Finding the strain along [100] under uniaxial stress that gives Ba2SrTi3O9 (Cmmm) a chosen density

The task is to find the strain along [100] under uniaxial stress at which the density of Ba2SrTi3O9 (Cmmm) reaches 5.564 g/cm³, within 0.005 g/cm³. Calculations with SevenNet-l3i5 in SevenNet answer it. Only -1.6, -0.8, 0, +0.8 and +1.6 % can be used. Other settings are not available for runs.

At 0 %, the first calculation gives 5.600 g/cm³. So far the result is too high. Since stretching a crystal usually lowers its density, the search moves to +0.8 %. That run gives 5.577 g/cm³. A straight line through the last two runs reaches the target at about +1.25 %. The nearest available setting is +1.6 %. It gives 5.553 g/cm³. +0.8 % and +1.6 % are neighbouring settings. The target of 5.564 g/cm³ lies between their results. Neither result is within the tolerance. The closest is +1.6 %, at 5.553 g/cm³. A straight line between the two results reaches the target at about +1.23 %.

All runs are collected below. The order is the order of calculation.

| strain (%) | density (g/cm³) |
|---|---|
| 0 | 5.600 |
| 0.8 | 5.577 |
| 1.6 | 5.553 |